## Target Fermi velocity of WMoN2 (P-3m1): determination of the shear strain between [0001] and [11-20]

At which shear strain between [0001] and [11-20] does the Fermi velocity of WMoN2 (P-3m1) reach 7.44 ×10⁵ m/s, within 0.01 ×10⁵ m/s? Calculations with PBEsol in VASP 6.6.1 answer this. The accessible settings are limited to 0, +1.8, +3.6 and +5.4 %.

At 0 %, the first result is 7.47 ×10⁵ m/s.

The first run used an extreme setting and gave a value that is too high, which leaves settings on one side only. The next is +1.8 %, giving 7.44 ×10⁵ m/s. This meets the target within the tolerance, and no further runs are needed.